Out of 8 crystals that contain sodium, which one comes to a minimum direct gap of 3.819 eV, within 0.090 eV? We check the candidates one after another with r2SCAN in the unnamed plane-wave code. Before these calculations, the structures had been relaxed with PBEsol. Each candidate's mean atomic mass is known in advance, as the table shows:

| candidate | mean atomic mass (u) |
|---|---|
| Na2BrF (R-3m) | 36 |
| NaTlPb2I6 (P4/mmm) | 140 |
| NaCuH2O2 (C2) | 20 |
| Ba2NaTlI6 (P4/mmm) | 126 |
| Na2TiO3 (C2/c) | 24 |
| Na2ClF (R-3m) | 25 |
| Na2BiSbTe4 (C2/m) | 111 |
| Na6WGeO8 (P2) | 33 |

Past results for crystals that contain sodium point the way, since a higher mean atomic mass in these crystals has mostly come with a smaller minimum direct gap.

Our first calculation, for NaTlPb2I6, gives 1.644 eV. The result is below the target, so we turn to a crystal with a lower mean atomic mass, namely Na2BrF (36 u), which gives 3.754 eV. So this is the crystal we set out to find, and it took two runs to get there.